The aim is to find the biaxial strain in the (100) plane at which CaNiGeH (P4/nmm) has a density of 4.601 g/cm³, within 0.006 g/cm³. Each run is a PET-OMat-S calculation in UPET 0.3.1. Runs can only be done at -1, -0.5, 0, +0.5 and +1 %.

The first run, at 0 %, gives 4.658 g/cm³. So far the result is too high. It is known that stretching a crystal usually lowers its density. This points to +1 % as the next setting, which gives 4.598 g/cm³. This result is close enough to the target, so no further run is needed.